This search targets a transverse speed of sound of 2.87 km/s, within 0.06 km/s, among 12 crystals of space group C2/m. Each candidate is calculated separately with PET-OMat-S in UPET. The table lists the volume per atom for every candidate, taken from previous calculations.

| candidate | volume per atom (Å³) |
|---|---|
| LiPSe2 | 21.6 |
| Cu3Ir | 12.7 |
| Fe2NiPt | 12.7 |
| CrCo2CuO4 | 10.5 |
| Mg2CdC3N6 | 12.0 |
| TaNb3P4 | 16.5 |
| Al8Ge3C3 | 16.3 |
| FeNiB8 | 7.5 |
| ScTaPb2O6 | 13.7 |
| Nb4VN5 | 10.7 |
| Sr3CdFe2O6 | 14.9 |
| Ni2Mo3 | 13.7 |

Among crystals of space group C2/m, previous calculations indicate that those with a larger volume per atom tend to have a lower transverse speed of sound. The search uses this trend.

We start with Cu3Ir, which gives 2.13 km/s.

Too low: the next candidate needs a smaller volume per atom. CrCo2CuO4, at 10.5 Å³, yields 2.83 km/s.

This is the crystal sought, and the search ends after two runs.